For 13 crystals of four elements, the effective electron mass is computed candidate by candidate with r2SCAN in VASP 6.6.1 until one reaches 0.35 mₑ within 0.03 mₑ.

Earlier calculations give the band gap of each candidate:

| candidate | structure | band gap (eV) |
|---|---|---|
| Ba4BiPS | I4mm | 0.856 |
| CaBe6CdS8 | P-42m | 3.413 |
| Y2SiGeO7 | Cm | 5.108 |
| SrCaZr2O6 | Imm2 | 4.256 |
| Ge2SnS5O | P1 | 2.040 |
| Al2Ga2SbAs3 | Cmm2 | 0.824 |
| Cd4TeSe2S | Pmm2 | 0.825 |
| AlAuSeS | Cc | 1.881 |
| Li2HfTeO6 | R3 | 3.970 |
| Zn3GaInO6 | R3m | 0.868 |
| Na2MgSiO4 | C222_1 | 4.457 |
| Ba3ZrHf2O9 | P4/mmm | 3.863 |
| Al4GaAsP4 | R3m | 1.726 |

Among crystals of four elements, previous calculations indicate that those with a larger band gap mostly have a larger effective electron mass, which is used to select the next candidate.

Starting with Ge2SnS5O, the effective electron mass is 0.47 mₑ.

Since the result is too high, the next candidate has a smaller band gap. Ba4BiPS, with 0.856 eV, gives 0.33 mₑ.

The crystal therefore matches the target of 0.35 mₑ within tolerance, after two runs.